## Screening of crystals that contain selenium for a target band gap

To identify a crystal with a band gap of 0.999 eV (tolerance 0.040 eV) among 12 crystals that contain selenium, PBE+D3(BJ) calculations were run in ABINIT 10.8.3 for one candidate at a time. Known values of the mean atomic mass for all candidates were as follows.

| candidate | structure | mean atomic mass (u) |
|---|---|---|
| Ga4Se3S | P3m1 | 68.48 |
| In2Se3 | R-3m | 93.31 |
| BiSbSe3 | R3m | 113.53 |
| Al3Ga5Se8 | P3m1 | 66.33 |
| BiSbSe3 | Cm | 113.53 |
| Bi2Se3 | R-3m | 130.97 |
| In8Te2Se3S3 | Pm | 94.18 |
| As2Se3 | Pnma | 77.35 |
| BiSe | P-3m1 | 143.98 |
| Sn3Se4S2 | Cm | 81.79 |
| Ga4In4Se5S3 | P3m1 | 76.83 |
| Al2TeSe2 | R3m | 67.90 |

Earlier results for crystals that contain selenium had shown a tendency for those with a higher mean atomic mass to have a smaller band gap, and the search made use of this.

For Al2TeSe2, the first crystal calculated, the result was 0.000 eV. The result was too low, so a crystal with a lower mean atomic mass was chosen next: Al3Ga5Se8, with a mean atomic mass of 66.33 u. It gave 0.980 eV. This crystal met the requirement, and the search ended after two runs.